### Finding the share of Br replaced by I at which CsKAgBiBr6 (F-43m) reaches a target band gap

In this exercise, we look for the share of Br replaced by I at which CsKAgBiBr6 (F-43m) has a band gap of 1.300 eV, to within 0.030 eV. The calculations use HSE06@PBE in GPAW. Before these calculations, all structures were relaxed with PBEsol. Keep in mind that runs exist for 0, 33.3, 66.7, 83.3 and 100 % only.

Starting at 0 %, we obtain 2.039 eV.

With 66.7 %, the next run gives 1.474 eV. This is the only direction left, because the first run used the last setting at one end of the range and its value was too high.

Drawing a straight line through the last two results, we expect the target at about 87 %. We run at the closest available setting, 83.3 %, and get 1.386 eV.

From a straight line through the last two points, the target should lie near 100 %. The closest setting we can use is 100 %, and there the result is 1.302 eV.

We are within the tolerance now, so the search stops here after four runs.